Calculations with LDA in SIESTA are used to find the strain along [001] under uniaxial stress at which Zn5Te4Se (Cm) has a volume per atom of 26.636 Å³, to within 0.020 Å³. No settings other than 0, +1, +2 and +3 % were considered in the runs.

A first run at +2 % gives 26.880 Å³. The result is too high, and stretching a crystal usually gives it more volume. The next setting is therefore 0 %, for which 26.627 Å³ is obtained. This result lies within the tolerance, so no further runs are made.